A crystal with the chosen formation energy among crystals of space group Cm

I am looking for a crystal among 11 crystals of space group Cm whose formation energy is -1.2502 eV/atom, within 0.0500 eV/atom. Each candidate is calculated in turn with optB88-vdW in SIESTA. Here is the mean atomic mass of each candidate, known beforehand.

| candidate | mean atomic mass (u) |
|---|---|
| AlGaIn2O6 | 42 |
| B6AsP5 | 25 |
| Al4AsN3 | 28 |
| Ga3InAsP3 | 61 |
| ZrNi2GeN4 | 42 |
| In6AsP5 | 77 |
| Ga6AsP5 | 54 |
| Al4PN3 | 23 |
| Al6AsP5 | 33 |
| NaLiSi4N6 | 19 |
| Al2CoNi | 43 |

For crystals of space group Cm, those whose mean atomic mass is higher have mostly had a formation energy that is higher as well, according to earlier results. That guides which candidate comes next.

The first candidate is NaLiSi4N6, and its formation energy comes out as -1.3483 eV/atom. That is too low, so the next candidate should have a higher mean atomic mass: Al4PN3, with 23 u. It gives -1.2544 eV/atom. This is the crystal that was looked for, so the search ends here.